Selection of a crystal with a prescribed shear modulus from crystals that contain phosphorus

This record addresses the following question: which of 11 crystals that contain phosphorus has a shear modulus of 33.3 GPa, within 0.6 GPa? The shear modulus is calculated for one candidate at a time with GFN1-xTB in tblite. Earlier calculations give the following values of volume per atom for the candidates.

| candidate | structure | volume per atom (Å³) |
|---|---|---|
| AlGaIn4As2P4 | C222 | 24.96 |
| Al2Ga4As3P3 | C2 | 22.52 |
| In4AsP3 | Pm | 26.94 |
| Al3Ga2InAs3P3 | P1 | 22.65 |
| AlGa6InAs4P4 | P1 | 23.11 |
| AlGa2As2P | Cm | 22.71 |
| In3As2P | C222 | 27.52 |
| Al5GaAs5P | Pm | 21.92 |
| Al2AsP | P3m1 | 21.45 |
| AlIn2As2P5 | R3m | 21.96 |
| B4As2PN | R3m | 11.10 |

Among crystals that contain phosphorus, a larger volume per atom has mostly gone with a lower shear modulus in earlier results, and the search uses this as a guide.

1. The first calculation, for In4AsP3, yields 22.4 GPa.
2. Since the result is below target, AlGaIn4As2P4 is chosen for its smaller volume per atom of 24.96 Å³. It gives 22.7 GPa.
3. This result is too low. A crystal with a smaller volume per atom is therefore next. This is AlGa6InAs4P4, with a volume per atom of 23.11 Å³. It gives 32.2 GPa.
4. The straight line through the two most recent results reaches the target at a volume per atom of about 22.90 Å³. AlGa2As2P, whose volume per atom of 22.71 Å³ is nearest, yields 32.1 GPa.
5. The result for AlGa2As2P does not follow the rule of thumb and lies further from the target. The volume per atom alone is thus an incomplete guide. Since the result is below target, Al2Ga4As3P3 is chosen for its smaller volume per atom of 22.52 Å³. It gives 33.2 GPa.

As the result falls within the tolerance, this crystal is the one the search was for.